The aim of this search is to find the strain along [111] under uniaxial stress at which the volume per atom of TiNiGe (half-Heusler) reaches 14.635 Å³, within 0.009 Å³. The question is answered with PBEsol calculations in VASP 6.6.1. For this question, the available settings are 0, +0.8, +1.6 and +2.4 %. Runs at any setting in between cannot be made.

As a starting point, a run at 0 % yields 14.569 Å³.

So far the value is too low. Since stretching a crystal usually gives it more volume, the next setting should lie on the side that corrects this, and +0.8 % was chosen. It gave 14.630 Å³.

This result lies close enough to the target, so no further runs are needed.